Setting the pressure to get the target Fermi velocity for LiRh2As (Heusler)

I wanted to find the pressure at which LiRh2As (Heusler) has a Fermi velocity of 2.96 ×10⁵ m/s (tolerance 0.02 ×10⁵ m/s), so I ran GPAW with PBEsol at several settings. Of all the settings, only 0, 3, 6 and 12 GPa are open to me for runs.

The first calculation was at 12 GPa. It came out at 3.10 ×10⁵ m/s. The value from my first run was too high, and that run had used the last setting available in that direction. That left one side only, so I tried 3 GPa and got 2.89 ×10⁵ m/s. A straight line through the last two runs reaches the target at about 6.0 GPa. The nearest setting I could use was 6 GPa, and it gave 2.97 ×10⁵ m/s. This is close enough to 2.96 ×10⁵ m/s, and the search ended with that run.